The in-plane stress of Sc2Al3Mo4C3 (Cmcm) should come to -2.58 GPa, within 0.30 GPa. I searched for the biaxial strain in the (001) plane that does this, using SevenNet-0 in SevenNet. The calculations can only be done at -1.6, -0.8, +0.8 and +1.6 %, so those are the values to pick from.

At +0.8 %, the result was 1.58 GPa. The value so far is too high. We know that more stretching needs more tensile stress. So I tried -1.6 % next. It gives -3.27 GPa. -1.6 % and +0.8 % give results on either side of the target. So I went to -0.8 % in between, which gave -1.60 GPa. -1.6 % and -0.8 % are neighbours among the settings. The target of -2.58 GPa lies between their results, but neither is within the tolerance. The closest is -1.6 %, with -3.27 GPa. A straight line between the two reaches the target at about -1.27 %.

Below is each run I described, in the same order.

| strain (%) | in-plane stress (GPa) |
|---|---|
| 0.8 | 1.58 |
| -1.6 | -3.27 |
| -0.8 | -1.60 |